**Screening crystals that contain phosphorus by effective electron mass**

The target is an effective electron mass of 0.308 mₑ, with a tolerance of 0.010 mₑ. We compute candidates from 10 crystals that contain phosphorus one after the other, using PBE+D3 in GPAW 26.7.0. A relaxation with PBEsol precedes these calculations and fixes the structures. Earlier calculations give the minimum direct gap for every candidate, as the following table shows.

```
candidate	minimum direct gap (eV)
AlGaIn2As3P (Cm)	0.55
Al4Ga4AsP7 (P3m1)	1.29
CaCd2P2 (P-3m1)	1.00
In4AsP3 (P3m1)	0.36
Al2AsP (R3m)	2.25
AlGa2As2P (I-4m2)	1.39
Ga2In2AsP3 (Pm)	0.65
CaZn2P2 (P-3m1)	1.10
In4AsP3 (Cm)	0.38
Ca3PCl3 (Pm-3m)	1.77
```

Earlier results for crystals that contain phosphorus show that those with a larger minimum direct gap mostly have a larger effective electron mass. This guides the choice of the next candidate.

Candidate one is CaCd2P2, which yields 0.119 mₑ.

The result lies below the target. We move to a larger minimum direct gap and choose AlGa2As2P (1.39 eV), which yields 0.088 mₑ.

The result for AlGa2As2P moves away from the target, against the rule of thumb. The minimum direct gap is not all that counts. We continue the search. To raise the result, we pick Al2AsP, whose minimum direct gap is larger at 2.25 eV. The calculation gives 0.314 mₑ.

With its value inside the tolerance around the target of 0.308 mₑ, this crystal completes the search after three runs.